The volume per atom at which the pressure of ZnS (rock salt) equals 124.9 GPa, to within 6.0 GPa, is found by calculations in VASP with PBEsol. The set of settings for which results can be obtained is limited to 10.109, 13.894, 15.789, 15.795, 15.87 and 17.166 Å³.

The first run, at 17.166 Å³, gives -6.6 GPa. The last result is too low, and a smaller volume means a higher pressure. Accordingly, 15.795 Å³ is tried next. It yields 0.3 GPa.

The step was in the right direction but too small. At 15.789 Å³, further along, the value is 0.4 GPa. From the last two runs, a straight line puts the target near 8.319 Å³. Taking the closest setting, 10.109 Å³, gives 121.1 GPa. This meets the target 124.9 GPa within the tolerance. The search ends, having taken four runs.